The target is a volume per atom of 20.96 Å³ for In2Ru (P4/mmm), within 0.20 Å³. The setting to vary is share of In replaced by Pb. Each run uses r2SCAN+SOC in the unnamed code. The settings at which a calculation may be performed are restricted to 0, 25, 50, 75 and 100 %.

The first result is 21.56 Å³. It comes from the run at 25 %. The value is above the target. The direction is not yet known. A second run at 50 % gives 22.46 Å³.

Draw a straight line through the last two results. It meets the target near 8 %. The closest setting is 0 %, which gives 21.05 Å³. The target is 20.96 Å³, and this is within the tolerance. We stop here.